**Finding the biaxial strain in the (001) plane that gives GaAlN2 (P-4m2) the strain normal to the plane I want**

To find the biaxial strain in the (001) plane at which GaAlN2 (P-4m2) has a strain normal to the plane of -0.6 % (within 0.1 %), I ran a series of PBEsol calculations with VASP. We can run the calculation at -1, -0.5, +0.5 and +1 % and at no other setting.

The first run, at +1 %, gives -1.1 %.

Because a crystal that is stretched in a plane usually gets thinner across it, a result that is too low points toward +0.5 %. Running that setting gives -0.6 %. That meets the target within the tolerance, so we can stop here.